Among 11 crystals that contain germanium, we look for a minimum direct gap of 0.542 eV within 0.050 eV. Candidates are run one after another with LDA (VWN) in FLEUR MaX-R8.1. Structural relaxation was done separately, with r2SCAN+rVV10.

For guidance, the known mean atomic mass of every candidate is listed here.

| candidate | mean atomic mass (u) |
|---|---|
| CdGeO2 (P4/nmm) | 54 |
| In2Ge2S5 (P-3m1) | 59 |
| PdGeS3 (C2/m) | 55 |
| Ge4Se3S (Pm) | 70 |
| GeSnTeSe (Pm) | 99 |
| Ge4Te3Se (Pm) | 94 |
| Ge3SnTeSe3 (Pm) | 88 |
| GeO (P4/nmm) | 44 |
| GeBiSb3S7 (P3m1) | 73 |
| ScGe2SbTe5 (P3m1) | 106 |
| Ge2Sb2Te5 (P-3m1) | 114 |

For crystals that contain germanium, earlier results mostly pair a higher mean atomic mass with a smaller minimum direct gap. Candidates are picked with this in mind. First up is CdGeO2: 1.696 eV. Above target, so we choose a higher mean atomic mass. ScGe2SbTe5 (106 u) gives 0.513 eV. This crystal is the one sought, so the search ends after two runs.